Problem: find one of 9 crystals that contain molybdenum with a minimum direct gap of 1.23 eV, allowing 0.03 eV. Calculations use HSE06@PBE in GPAW, one candidate at a time. Structural relaxation was carried out separately, with r2SCAN+rVV10, prior to these calculations. The candidates and their known mean atomic masses:

| candidate | structure | mean atomic mass (u) |
|---|---|---|
| W2MoTe6 | P3m1 | 136.58 |
| WMoTe3Se | P2_1/m | 123.59 |
| WMo3Te6Se2 | P3m1 | 116.27 |
| WMoSe4 | P-6m2 | 99.28 |
| Hg2MoO4 | C2/c | 80.16 |
| WMo3S8 | Pmm2 | 60.68 |
| WMoS4 | P-6m2 | 68.01 |
| WMo3Te8 | Pmm2 | 124.37 |
| Mo4Te7Se | Pm | 113.00 |

For crystals that contain molybdenum, earlier results indicate that the minimum direct gap is mostly smaller where the mean atomic mass is higher. The choice of candidates follows this trend.

We begin with WMo3S8 and obtain 2.00 eV.

The result exceeds the target. We therefore choose WMoSe4, whose mean atomic mass is higher (99.28 u), and obtain 1.78 eV.

This result is too high. A crystal with a higher mean atomic mass is tried next. That is WMo3Te8, with a mean atomic mass of 124.37 u. It gives 1.21 eV.

The search therefore ends with this crystal.